**Target bulk modulus in crystals of two elements**

Goal: find one of 11 crystals of two elements with a bulk modulus of 100 GPa, within 4 GPa. Candidates are calculated one by one with PET-OMat-S in UPET. For each candidate, the volume per atom is known from earlier calculations. The table shows these values.

| candidate | structure | volume per atom (Å³) |
|---|---|---|
| Cu3Pb | Pmmn | 16.1 |
| Co2Ir | Immm | 11.9 |
| Si3C | Fmm2 | 15.6 |
| SnO | rock salt | 16.8 |
| Si11Ge | R3 | 20.6 |
| NiAg | WC type | 14.3 |
| Mg3Sn | Cu3Au type | 22.5 |
| Cu6Pt | R-3m | 12.6 |
| WSi2 | P6_422 | 13.6 |
| Mg2Ge | antifluorite | 22.0 |
| GeSb | rock salt | 24.8 |

For crystals of two elements, earlier results link the two properties. Those with a larger volume per atom mostly have a lower bulk modulus. The next candidate is chosen on this basis.

We start with Si3C. It gives 119 GPa. The result is above the target. Next is SnO, whose volume per atom is larger, at 16.8 Å³. It gives 99 GPa. This crystal meets the target of 100 GPa. The search ends here.